This search concerns MnAlGe (P4/nmm). We want its maximum atomic spin moment to come to 3.21 μB, within 0.02 μB, by choosing the thickness of a film with (100) faces. Each setting is calculated with r2SCAN in VASP. The structures used here come from an earlier relaxation with PBEsol. Settings in between cannot be run. The allowed settings are 3.8, 5.8, 7.7 and 9.6 Å.

The first setting tried is 5.8 Å. It yields 3.27 μB.

Too high so far. A single run cannot show the direction. We therefore try 3.8 Å, which gives 3.69 μB.

The last step went the wrong way. So the next run is at 9.6 Å, on the other side. It gives 3.21 μB.

This value is close enough to the target. No further runs are needed.

All runs just described are gathered in the table below. Read it from top to bottom to follow the order of the work.

| thickness (Å) | max. spin moment of an atom (μB) |
|---|---|
| 5.8 | 3.27 |
| 3.8 | 3.69 |
| 9.6 | 3.21 |